Which of 11 crystals that contain iridium has a formation energy of -0.4609 eV/atom within 0.0200 eV/atom? To answer this, the formation energy was calculated candidate by candidate using PBE+D3(BJ) in GPAW 26.7.0.

For all candidates, the mean atomic mass is already known and is given in the following table.

```
candidate,structure,mean atomic mass (u)
TiIrBr6,C2,89.9
PtIrTe2S2,Cm,117.8
PtIrO4,P-3m1,75.2
IrTe2,C2/m,149.1
NiIrCl6,C2,58.0
IrWO4,P-6m2,73.3
TaIrTe4,Pmn2_1,147.3
TaIrS4,Pmn2_1,83.6
Ir2TeSe3,P3m1,124.8
IrRuBr6,P-31m,96.6
Ir2Br5Cl,Amm2,102.4
```

Among crystals that contain iridium, a higher mean atomic mass has mostly gone with a higher formation energy in earlier results, and the selection was made accordingly. For IrWO4, the first candidate, the calculated formation energy is -0.7653 eV/atom. The result is too low. The next candidate, Ir2Br5Cl, has a higher mean atomic mass (102.4 u) and gives -0.4253 eV/atom. The linear estimate from the last two results is a mean atomic mass of about 99.4 u. The closest remaining candidate is IrRuBr6, with 96.6 u, and it yields -0.4563 eV/atom. The result matches the target of -0.4609 eV/atom within the tolerance, so this is the crystal sought.